At which biaxial strain in the (0001) plane does NaNbO3 (R3m) have a mean nearest-neighbour distance of 2.0413 Å, within 0.0005 Å? We answer this question with SevenNet-0 calculations in SevenNet. For this question, the available settings are -1.5, -0.75, 0, +0.75 and +1.5 %, and we cannot compute any values in between.

We start at 0 % and obtain 2.0382 Å. The current value is too low, and stretching a crystal usually moves its atoms apart. The next setting is therefore +1.5 %. It returns 2.0436 Å.

From a linear estimate based on the last two runs, we expect the target near +0.86 %. We run at +0.75 %, the closest available setting, and obtain 2.0410 Å. The search stops here, with three runs in total, because this value matches 2.0413 Å closely enough.

To keep track of the steps, the table below sets out every run in the order in which it happens.

| strain (%) | mean nearest-neighbour distance (Å) |
|---|---|
| 0 | 2.0382 |
| 1.5 | 2.0436 |
| 0.75 | 2.0410 |